For TiNiSn (half-Heusler), the task is to find the biaxial strain in the (001) plane at which the minimum direct gap comes to 1.00 eV, give or take 0.01 eV. The runs were done with PBE in VASP. One thing to be aware of is that the setting cannot be varied freely. Runs are possible at 0, +0.75, +1.5 and +2.25 % and at no other values.

I started at +0.75 %, which gives 1.11 eV.

The value is too high, but a single run cannot show which way the setting should change. A second run at +2.25 % gives 1.00 eV. That is close enough to 1.00 eV, so no further runs were needed.